The aim is the pressure that brings the mean nearest-neighbour distance of Mg2Sn (antifluorite) to 2.7989 Å, within 0.0050 Å. Calculations with LDA in CP2K 2026.2 answer this. Computations were restricted to 0, 1.5, 3, 4.5 and 6 GPa.

The calculation at 0 GPa comes first and gives 2.9022 Å. Because pressure usually brings the atoms closer together, a value that is too high calls for 1.5 GPa. This gives 2.8714 Å. A straight line through the last two runs reaches the target at about 5.0 GPa. The nearest available setting, 4.5 GPa, gives 2.8213 Å. A linear estimate from the last two runs puts the target at about 5.8 GPa. The nearest setting available is 6 GPa, which gives 2.8000 Å. This lies within tolerance, so the search stops after four runs.